**Matching a wanted shear modulus within crystals of four elements**

Among 14 crystals of four elements, one with a shear modulus of 72.5 GPa (tolerance 4.0 GPa) is sought. Each candidate is calculated separately, MACE-MPA-0 in MACE.

Each candidate's volume per atom is already known from earlier calculations, as listed below.

```
candidate,structure,volume per atom (Å³)
HfTi2WO8,P2,12.893
MgGeSn2O6,R3,12.654
BeCdSeS,P3m1,21.468
HfCr2WN4,P3m1,9.752
AlInSbN,R3m,22.025
MnCoNi2B2,Fmm2,8.831
SrGaGeH,P3m1,19.182
LaAl2GaO6,R3,10.702
Mg2CdCu3O6,Cm,12.646
Mn2CdReGe2,Cccm,17.367
K2Pt4Se3S3,Cm,25.100
Zr3Ta3Al2C4,P3m1,14.419
NbFeCo3Cu3,P-4m2,12.166
Fe2NiPdB4,Pm,8.506
```

Earlier results for crystals of four elements show that those with a larger volume per atom mostly have a lower shear modulus. This guides the choice of the next candidate. HfTi2WO8 is calculated first and gives 42.0 GPa. Too low, so a crystal with a smaller volume per atom is next: Fe2NiPdB4 (volume per atom 8.506 Å³). It gives 94.2 GPa. Drawing a straight line through the last two results gives about 10.330 Å³ for the volume per atom. Of those left, LaAl2GaO6 (10.702 Å³) is nearest: 80.0 GPa. A linear estimate puts the target at a volume per atom of about 11.862 Å³. NbFeCo3Cu3 comes nearest with 12.166 Å³ and yields 68.0 GPa. Outcome of the search: no match. By the guiding rule and the data, the wanted volume per atom lies between 10.702 Å³ and 12.166 Å³, and no untried candidate has a value between these two. Runs made: four runs. Closest value: 68.0 GPa, for NbFeCo3Cu3.